### Finding the share of Si replaced by C that gives Si (diamond) a wanted lattice parameter a

Using PBEsol in GPAW, we calculate the lattice parameter a of Si (diamond) at several values of the share of Si replaced by C until it reaches 3.53 Å, within 0.09 Å. Calculations are available only at 0, 12.5, 50 and 100 %, so the answer has to be chosen from among these settings.

The search opens with a run at 0 %, which gives 5.44 Å. We started at one end of the available settings, and the value there is too high. Only the settings on the opposite side can help, so the next run uses 50 % and yields 4.36 Å. Taking the last two runs as points on a straight line puts the target at roughly 88 %. Running at 100 %, as near to that as the settings allow, gives 3.55 Å. With this result inside the tolerance, the search is finished.